Strain along [1-100] under uniaxial stress required for a target uniaxial stress in ZrSe2 (CdI2 type)

The task is to find the strain along [1-100] under uniaxial stress at which the uniaxial stress of ZrSe2 (CdI2 type) reaches -2.3 GPa, within 0.2 GPa. This is determined by calculations with LDA in SIESTA. Only the settings -2, -1, +1 and +2 % can be run.

Run 1 at +1 % gives 1.1 GPa. The current result is too high. Since more stretching needs more tensile stress, the next run uses -1 %, on the side this indicates. It gives -1.2 GPa.

A straight line through the last two points meets the target at about -2.0 %, so the next run is at -2 %, the nearest available setting. It gives -2.2 GPa. This meets the target of -2.3 GPa within the tolerance, and the search stops here.